## The shortest interatomic distance of SiS2 (Ibam) as the pressure is varied

Using r2SCAN in the unnamed code, we searched for the pressure at which SiS2 (Ibam) has a shortest interatomic distance of 2.105 Å, within 0.001 Å. Only 0, 1.5, 1.8, 4.2, 5, 9, 10, 18, 30, 45 and 60 GPa are available as settings for the runs.

The first run, at 0 GPa, gives 2.134 Å.

It is known that pressure usually brings the atoms closer together. The result so far was too high, so the next setting was 5 GPa. This gave 2.116 Å.

From a straight line through the last two results, the target lies at about 8.06 GPa. At 9 GPa, the closest setting, the value is 2.105 Å.

This lies within the tolerance, which ends the search after three runs.